To identify, among 16 crystals that contain nitrogen, a crystal with a band gap of 3.317 eV to within 0.100 eV, PBEsol+D3(BJ) calculations in GPAW are carried out for one candidate after another. The geometries used here are those obtained from an earlier relaxation with PBEsol.

For each candidate, the mean atomic mass is available beforehand, as shown below.

```
candidate          mean atomic mass (u)
AlGa5PN5 (P3m1)                   39.72
InAlN2 (P3m1)                     42.45
Si3Ge3N8 (Cc)                     29.59
Ga4SbN3 (Amm2)                    55.33
ZnSnN2 (Pna2_1)                   53.03
NaNO3 (R-3c)                      17.00
LiNO3 (R-3c)                      13.79
Ga2PN (P3m1)                      46.11
Al3Ga5N8 (P3m1)                   33.85
SiGeN2O (Cc)                      28.95
Al2GaInN4 (Pm)                    36.82
Al2GaIn3N6 (P3m1)                 46.02
GaIn2AsN2 (P3m1)                  67.05
Ge2SiN4 (Pm)                      32.77
Ga5Sb3N2 (C2)                     74.19
Ga5As3N2 (C2)                     60.14
```

Which candidate to try is decided with reference to crystals that contain nitrogen, for which earlier work shows that a higher mean atomic mass is mostly accompanied by a smaller band gap.

The first candidate is Al3Ga5N8, whose band gap comes out at 2.535 eV.

The next candidate, SiGeN2O, has a lower mean atomic mass, namely 28.95 u, since the last result was too low. Its value is 3.860 eV.

On a linear estimate from the last two results, the target corresponds to a mean atomic mass of roughly 30.96 u. The closest remaining candidate is Si3Ge3N8, at 29.59 u, which yields 3.301 eV.

The result agrees with the target of 3.317 eV to within the tolerance, so this crystal is the one required.